### A search over biaxial strain in the (0001) plane for a target density in Zr2HfTi2N5 (R3m)

This protocol describes a search for the biaxial strain in the (0001) plane at which the density of Zr2HfTi2N5 (R3m) equals 8.22 g/cm³ within 0.01 g/cm³. All runs use PBEsol in Quantum ESPRESSO. Keep in mind that calculations are possible at -1.5, -0.75, 0, +0.75 and +1.5 % and at no other settings.

We start at 0 % and obtain 8.15 g/cm³. Known from physics: stretching a crystal usually lowers its density. With the current value too low, the search moves to −0.75 % and obtains 8.22 g/cm³. Since this value is within the tolerance, we stop here, after two runs.